Objective: identify which of 11 crystals that contain nitrogen has a minimum direct gap of 1.072 eV, within 0.100 eV. The minimum direct gap is calculated for one candidate at a time with r2SCAN+rVV10 in VASP. Prior to these calculations, all structures were relaxed with r2SCAN.

For guidance, the previously known mean atomic mass of each candidate is listed.

| candidate | mean atomic mass (u) |
|---|---|
| Sc2InN3 (P-3m1) | 41 |
| AlGa4N5 (I-4m2) | 38 |
| In6P5N (P31m) | 71 |
| YSc2Al2N5 (R3m) | 30 |
| HfMoN2O2 (C2/m) | 56 |
| NaN3 (P4/mmm) | 16 |
| Y2Sc2InN5 (Immm) | 45 |
| Al3Ga5N8 (P3m1) | 34 |
| La2HfN2O2 (P-6m2) | 74 |
| YSc3InN5 (R3m) | 41 |
| AlGa3As3N (Pmm2) | 59 |

Among crystals that contain nitrogen, a higher mean atomic mass has mostly gone with a smaller minimum direct gap in earlier results. The next candidate is chosen on this basis.

Candidate 1: AlGa3As3N. Calculated minimum direct gap: 0.251 eV.

Since the value falls short of the target, the search moves to a lower mean atomic mass. Y2Sc2InN5, at 45 u, gives 1.120 eV.

The result agrees with the target of 1.072 eV within the tolerance. This crystal is therefore the one sought, found after two runs.